### Adjusting pressure to reach a target c-axis Drude plasma energy in Os (hcp)

For Os (hcp), the pressure is varied until the c-axis Drude plasma energy comes to 9.28 eV within 0.01 eV, with each run calculated by PBE in VASP 6.6.1. Runs are possible only at the following settings: 0, 1.5, 3, 4.5 and 6 GPa.

The search begins at 0 GPa, which gives 9.25 eV.
Too low at the extreme setting means the remaining settings are all on one side. The next run uses 3 GPa and returns 9.31 eV.
From the last two runs, a straight line puts the target at about 1.5 GPa. Closest to that is 1.5 GPa, with a result of 9.28 eV.
Here the result falls within the tolerance around the target 9.28 eV, and the search ends.

All of the runs mentioned above appear in the following table, in the order they were carried out.

```
pressure (GPa)  c-axis Drude plasma energy (eV)
0                                          9.25
3                                          9.31
1.5                                        9.28
```